Goal: find the biaxial strain in the (001) plane at which CdF2 (fluorite) has a band gap of 2.914 eV, within 0.006 eV. We use PBEsol calculations in FLEUR. The data set covers -1.6, -0.8, 0, +0.8 and +1.6 % and no other settings.

The first run, at +1.6 %, gives 2.817 eV. The first run used a setting at one end of the range. Its result was too low. Only settings on one side are left. The next run uses +0.8 % and gives 2.873 eV. A linear estimate from the last two runs gives about +0.21 %. We run at the nearest setting, 0 %, and get 2.916 eV. The target is met within the tolerance. The search ends after three runs.

The runs are listed here in the order they were made.

```
strain (%),band gap (eV)
1.6,2.817
0.8,2.873
0,2.916
```